# Searching among crystals that contain selenium for a chosen effective electron mass

We search 8 crystals that contain selenium for one with an effective electron mass of 0.695 mₑ, give or take 0.020 mₑ, running PBEsol in GPAW 26.7.0 for one candidate at a time.

For each candidate, the band gap is already known from earlier calculations. The table collects these values.

```
candidate           band gap (eV)
CaCu2Se2 (P-3m1)            0.662
Mg2Ge2SeC2S (Fmm2)          0.408
Ba2SrSeO6 (R-3)             2.682
Sn4Se5S3 (P1)               1.206
Mg3Cd3Te5Se (Cm)            1.381
ZnCd2Se3 (I-4m2)            0.630
ZnCd3Se4O12 (P-1)           3.224
Na2Li2TeSe (R3m)            2.079
```

Among crystals that contain selenium, a larger band gap mostly goes with a larger effective electron mass, according to earlier results. The search uses this to pick candidates.

We start with Mg2Ge2SeC2S and get 0.354 mₑ. Below target, so a larger band gap is next: Na2Li2TeSe (2.079 eV) gives 0.247 mₑ. The value for Na2Li2TeSe drifts away from the target. The band gap guides the search only in part, and we proceed. Since the value is too low, we try ZnCd3Se4O12, which has a larger band gap (3.224 eV). Result: 0.695 mₑ. The result meets the target of 0.695 mₑ, so this crystal is the answer.